Problem: among 10 crystals of space group C2/m, find one with a net spin moment per atom within 0.050 μB of 1.308 μB. Method: PBEsol, in GPAW 26.7.0, calculating one candidate after another.

The table below lists the density of states near the Fermi level for each candidate, taken from earlier calculations.

```
candidate	DOS within 0.2 eV of the Fermi level (states/eV per atom)
Mn2Cu3	0.770
Fe3Te4	0.796
MnCuB8	0.288
AlFe2BiO6	0.355
CuSnO3	0.318
Fe5Ni	1.106
Co7Cu	1.081
Mn2CoIr	1.464
FeNi4	1.198
Co5Pd2	1.034
```

For crystals of space group C2/m, earlier results suggest that the net spin moment per atom tends to be larger when the density of states near the Fermi level is higher. We let this guide the search.

For the first candidate, MnCuB8, we obtain a net spin moment per atom of 0.049 μB. We are below the target, so we move to Co5Pd2, with a higher density of states near the Fermi level of 1.034 states/eV per atom. Its result is 1.310 μB. Since this crystal meets the target, the search is finished after two runs.